The aim here is to find which of 13 crystals of three elements has a bulk modulus of 339.4 GPa within 8.0 GPa, calculating the bulk modulus with r2SCAN in the unnamed code for one candidate at a time.

Known from earlier work, the volume per atom of each candidate appears in the table below.

| candidate | volume per atom (Å³) |
|---|---|
| LaPbO (P4/nmm) | 24.259 |
| Ca3GeS (Imma) | 28.427 |
| Zr3HfN4 (P4/mmm) | 11.943 |
| Ti2AlB (P6_3/mmc) | 15.025 |
| Nb5Co4W (P4/mmm) | 14.609 |
| V2CrRh5 (Amm2) | 13.436 |
| Ta2WN3 (P-62m) | 11.202 |
| HfTiB2 (P4/mmm) | 12.907 |
| AlCuAg2 (P3m1) | 15.399 |
| TiWGe2 (P4mm) | 15.521 |
| GdGa3O6 (C2/m) | 12.511 |
| Si6Ge5Sn (P31m) | 22.214 |
| Pt4GeTe5 (R-3m) | 22.026 |

The choice of candidates was guided by a trend seen earlier for crystals of three elements: where the volume per atom is larger, the bulk modulus is mostly lower.

1. The first candidate is Ca3GeS, whose bulk modulus comes out as 40.7 GPa.
2. Since the result lies below the target, the next candidate has a smaller volume per atom. It is Ta2WN3, at 11.202 Å³, and it gives 334.8 GPa.

The value is close enough to 339.4 GPa to identify this crystal as the one sought, after two runs.